**The mean nearest-neighbour distance of Ni2Pt2SiGe3 (Pm) as a function of biaxial strain in the (001) plane: search for the target value**

Sought is the biaxial strain in the (001) plane at which Ni2Pt2SiGe3 (Pm) has a mean nearest-neighbour distance of 2.383 Å, within 0.001 Å. Calculations with PET-OMat-S in UPET are used. Runs are restricted to -3, -1.5, 0, +1.5 and +3 %, and no other settings can be used.

The first run, at +1.5 %, gives 2.398 Å. It is known that stretching a crystal usually moves its atoms apart. With the current value too high, -1.5 % was therefore chosen next, and 2.386 Å was obtained. Continuing in the same direction, a run at -3 % gives 2.383 Å. This is within the tolerance, and the search ends.

Listed below are all of the runs mentioned, in the order in which they were performed.

```
strain (%)  mean nearest-neighbour distance (Å)
1.5                                       2.398
-1.5                                      2.386
-3                                        2.383
```